For Al4In2BiAs4P (P3m1), which pressure gives a change in volume per atom of −4.30 %? Within 0.30 % is close enough. Calculations with PBEsol in the unnamed plane-wave code will tell. Bear in mind that the runs are limited to 1.5, 3, 4.5 and 6 GPa.

To begin, we take 4.5 GPa. This yields −6.29 %. That is too low. A second point is needed to see the trend. At 1.5 GPa the value is −2.39 %.

A linear estimate from the last two points puts the target near 3.0 GPa. We run at 3 GPa, the closest setting on offer, and get −4.45 %. That lies within the tolerance. The search is complete after three runs.